Target: a work function of 6.0 eV, within 0.1 eV, among 14 single layers. Method: PBE+D3(BJ) in the unnamed plane-wave code, one candidate per run.

The following values of mean nearest-neighbour distance come from earlier calculations on the candidates.

| candidate | mean nearest-neighbour distance (Å) |
|---|---|
| ScNb2InSe4S4 | 2.50 |
| MoTe2 | 2.73 |
| CuBr2 | 2.41 |
| NbSbS4 | 2.50 |
| VMoS4 | 2.36 |
| HfTe2 | 2.88 |
| WMoTe4 | 2.74 |
| GaTlTeS | 2.60 |
| ReWSe4 | 2.52 |
| VClO | 2.08 |
| TaMoSe4 | 2.56 |
| Hf3SnSe8 | 2.69 |
| VBrO | 2.13 |
| HfVS4 | 2.42 |

Earlier results for single layers show that those with a larger mean nearest-neighbour distance mostly have a smaller work function. This guides the choice of the next candidate. We start with Hf3SnSe8. Its work function comes out as 5.6 eV. Since the value is too low, the next crystal should have a smaller mean nearest-neighbour distance. The choice is TaMoSe4, at 2.56 Å, and it yields 5.4 eV. The rule of thumb fails for TaMoSe4, whose result moved away from the target. The mean nearest-neighbour distance is not all that counts, and further candidates are tried. Because the last result falls short of the target, VMoS4 is taken next for its smaller mean nearest-neighbour distance of 2.36 Å. Its result is 5.9 eV. That is within the tolerance, so this is the crystal the search was meant to find.